Here the mean nearest-neighbour distance of Ac2ZnSn (Heusler) should come out at 3.488 Å, within 0.001 Å. The unknown is the biaxial strain in the (001) plane. We search for it with r2SCAN runs in the unnamed code. Runs are only possible at -1, -0.5, 0, +0.5 and +1 %.

We start at 0 %. The result is 3.479 Å.

So far the value is too low. Since stretching a crystal usually moves its atoms apart, the search moves to +1 %. The result is 3.488 Å.

That lies within the tolerance. The search is complete after two runs.